## Finding the pressure that gives Si3Ge7 (R3m) a chosen mean nearest-neighbour distance

For Si3Ge7 (R3m), I searched for the pressure that gives a mean nearest-neighbour distance of 2.4040 Å within 0.0010 Å, using calculations with MACE-MPA-0 in MACE 0.3.16. The settings available to me were 0, 0.5, 1 and 2 GPa, and no others.

The first calculation was at 0.5 GPa, and the result was 2.4186 Å. The value so far was too high. Since pressure usually brings the atoms closer together, I moved to 2 GPa, which gave 2.4046 Å. That is close enough to the target of 2.4040 Å, and the search ended after two runs.